This search looks for the biaxial strain in the (001) plane that brings the strain normal to the plane of Mg3BN3 (P4/mmm) to 0.35 % within 0.08 %. All runs use PBEsol in VASP. Only the settings -2, -1, +1 and +2 % were available for the runs.

Starting at -2 %, the calculation gives 0.78 %. The value so far is too high. Since a crystal that is stretched in a plane usually gets thinner across it, the next setting is +1 %, which gives -0.38 %. According to a straight line through the two latest runs, the target should be met near -0.9 %. The nearest setting, -1 %, gives 0.39 %. This is within the tolerance, and the search ends after three runs.